# Finding a target formation energy among crystals that contain indium

This search goes through 9 crystals that contain indium to find a formation energy of -0.1981 eV/atom, within 0.0090 eV/atom. We calculate the formation energy with PBE+D3 in SIESTA 5.4.2 for one crystal at a time.

The known mean atomic mass of all candidates appears in the following table.

<table>
<tr><th>candidate</th><th>mean atomic mass (u)</th></tr>
<tr><td>Ga2In3Sb3As2 (R3m)</td><td>99.90</td></tr>
<tr><td>Al3InSb4 (P-43m)</td><td>85.35</td></tr>
<tr><td>Ga3In2P5 (C2)</td><td>59.37</td></tr>
<tr><td>Ba3In2Se3O3 (Imm2)</td><td>84.23</td></tr>
<tr><td>Ga2InSb2P (P3m1)</td><td>88.13</td></tr>
<tr><td>Al2GaIn2Sb5 (R3m)</td><td>96.21</td></tr>
<tr><td>Ga4In2Sb4AsP (P3m1)</td><td>91.79</td></tr>
<tr><td>In2AsP (Pca2_1)</td><td>83.88</td></tr>
<tr><td>In4SbP3 (P-43m)</td><td>84.25</td></tr>
</table>

Earlier results for crystals that contain indium guide the search. In these crystals, the formation energy is mostly higher when the mean atomic mass is higher. A first calculation for Ba3In2Se3O3 yields -1.7437 eV/atom. The value falls short, so the search moves to a higher mean atomic mass. Ga2In3Sb3As2, at 99.90 u, returns -0.1389 eV/atom. Joining the last two results by a straight line, we expect the target at a mean atomic mass of about 99.32 u. Al2GaIn2Sb5, at 96.21 u, lies nearest and gives -0.1368 eV/atom. The value for Al2GaIn2Sb5 moves the wrong way. Clearly the mean atomic mass is not all that counts. A lower mean atomic mass should bring the value down, so we try Ga2InSb2P (88.13 u) and find -0.1949 eV/atom. This value meets the target of -0.1981 eV/atom, so the search has found its crystal.